**Tuning the transverse strain of WMoN2 (Pmm2) by strain along [100] under uniaxial stress**

We want the strain along [100] under uniaxial stress at which WMoN2 (Pmm2) has a transverse strain of -0.365 %, with a tolerance of 0.030 %. Each run is an LDA calculation in SIESTA 5.4.2. Runs can be done at -1.5, -0.75, +0.75 and +1.5 %, and at no other setting.

The first setting tried is -0.75 %, which gives 0.172 %.

At this point the result is too high. It is known that a crystal that is stretched in one direction usually shrinks across it. Applying this, the next setting is +1.5 %, and the run gives -0.351 %.

The value is close enough to the target of -0.365 %, so no further run is needed.